The question is which of 11 crystals of two elements has a longitudinal speed of sound of 4.7 km/s, within 0.2 km/s. I answer it by calculating the candidates one after another with HSE06 in the unnamed code. The table below gives the volume per atom of each candidate, as known from earlier calculations.

| candidate | volume per atom (Å³) |
|---|---|
| CO2 (I-42d) | 7.5 |
| Ta3Pt (Pm-3n) | 17.2 |
| VN (WC type) | 8.3 |
| ZnO (wurtzite) | 11.9 |
| CoW (Pmma) | 12.7 |
| TaPd (R-3m) | 16.3 |
| Cu3N (ReO3 type) | 13.9 |
| Al3Co2 (P-3m1) | 13.2 |
| In2Ru (P4/mmm) | 20.9 |
| NbO2 (I4_1/a) | 11.6 |
| RhPb (NiAs type) | 20.3 |

Among crystals of two elements, earlier results show that a larger volume per atom mostly goes with a lower longitudinal speed of sound. I let this guide which candidate to try.

First I calculated Al3Co2, and the longitudinal speed of sound is 7.3 km/s.

The value is above the target. I therefore chose Ta3Pt, with its larger volume per atom of 17.2 Å³, and got 4.7 km/s.

This crystal is the one that matches the target of 4.7 km/s, so the search is complete.